Finding the biaxial strain in the (010) plane that gives La4AlCuO8 (C2/m) the wanted in-plane stress

Using PBEsol in VASP, I searched for the biaxial strain in the (010) plane at which the in-plane stress of La4AlCuO8 (C2/m) equals 4.939 GPa, within a tolerance of 0.500 GPa. Only the settings -2.4, -1.2, +1.2 and +2.4 % can be run, and no values in between.

The calculation at +1.2 %, the first of the series, gave 2.619 GPa.

With the result too low, I relied on the fact that more stretching needs more tensile stress. That points towards +2.4 %, which gave 5.117 GPa. With this result the target is met within the tolerance, after two runs.